Calculations with PBEsol in GPAW are used to identify, among 8 crystals that contain oxygen, a crystal with a band gap of 2.9 eV, within 0.1 eV. Candidates are taken one at a time. The mean nearest-neighbour distance of each candidate, known from earlier calculations, is listed in the following table.

```
candidate,structure,mean nearest-neighbour distance (Å)
LaYAl2O6,P4/mmm,2.01
Sc2FeBiO6,Cm,1.94
ScInO3,R32,2.09
Rb2CuAuO4,Amm2,2.10
ZrSi3O8,C222,1.81
Sr2TiBiO6,Fm-3m,2.16
CoSb2O6,P4_2/mnm,2.00
CsKBi2O6,Fm-3m,2.31
```

Previous results for crystals that contain oxygen show mean nearest-neighbour distance and band gap varying in opposite directions in most cases, those with a larger mean nearest-neighbour distance having a smaller band gap. This was used to direct the search. Starting with LaYAl2O6, the calculated value is 3.1 eV. This result is too high, so a crystal with a larger mean nearest-neighbour distance is taken next: ScInO3, with 2.09 Å. It gives 2.9 eV. As the result lies within the tolerance, the search ended with this crystal.